### Selecting from crystals of three elements by minimum direct gap

The task is to find, among 15 crystals of three elements, a crystal whose minimum direct gap is 1.88 eV, within 0.10 eV. Each candidate is calculated in turn with vdW-DF-cx as implemented in SIESTA 5.4.2. The geometries were taken from a preceding relaxation with r2SCAN. The mean atomic mass of each candidate is already known and is listed below.

| candidate | mean atomic mass (u) |
|---|---|
| GaIn3S4 (I-42m) | 67.8 |
| Si3GeO8 (Fmm2) | 23.7 |
| ZnSnO3 (R32) | 46.4 |
| MgSnO3 (R32) | 38.2 |
| Zr3TiO8 (Pmmm) | 37.5 |
| LiTaS3 (R3c) | 56.8 |
| Al3InN4 (Cm) | 31.5 |
| LiNbS3 (R3c) | 39.2 |
| Na2SeO4 (Fddd) | 27.0 |
| CsPbBr3 (Pnma) | 116.0 |
| TaVO5 (Cmcm) | 44.6 |
| NaAgO (I4/mmm) | 49.0 |
| GeSn2N4 (P2_1/m) | 52.3 |
| GaAl3N4 (Pm) | 25.8 |
| SnSiO4 (P312) | 35.1 |

The choice of the next candidate follows a tendency seen in earlier results for crystals of three elements, where a higher mean atomic mass mostly goes with a smaller minimum direct gap.

1. The first candidate is GeSn2N4, with a minimum direct gap of 0.54 eV.
2. Because this is too low, the search moves to Al3InN4, a crystal with a lower mean atomic mass of 31.5 u. Its result is 2.40 eV.
3. The last two results define a straight line that reaches the target at a mean atomic mass of about 37.3 u. The nearest candidate still available is Zr3TiO8, with 37.5 u, and its result is 1.82 eV.

This value agrees with the target of 1.88 eV within the tolerance, so this crystal is the one looked for.